### How we set the effective hole mass of Al4N3F3 (C2) by changing the biaxial strain in the (001) plane

The question was at which biaxial strain in the (001) plane the effective hole mass of Al4N3F3 (C2) would reach 1.878 mₑ, within 0.010 mₑ, and we answered it with PBEsol calculations in VASP. Before any of this, the crystal structures had been relaxed with PBE. Only the settings -2, -1, 0, +1 and +2 % are admissible for the calculations.

At 0 %, the starting point, the calculation gave 1.919 mₑ. The value so far was too high. One point could not tell us the direction, so a second run at +1 % was needed, and it gave 2.080 mₑ. That was the wrong way. The next run was at -2 %, on the opposite side, and came out at 1.736 mₑ. The linear estimate from the last two runs put the target at about -0.8 %, so we went to -1 %, the nearest available setting. That gave 1.851 mₑ. So the search ended without a setting that hit 1.878 mₑ. The results for -1 % and 0 % sat on either side of it, and no setting lay between those two. Neither was within the tolerance. The nearer was -1 %, giving 1.851 mₑ. By linear interpolation the target would have been reached at about -0.6 %.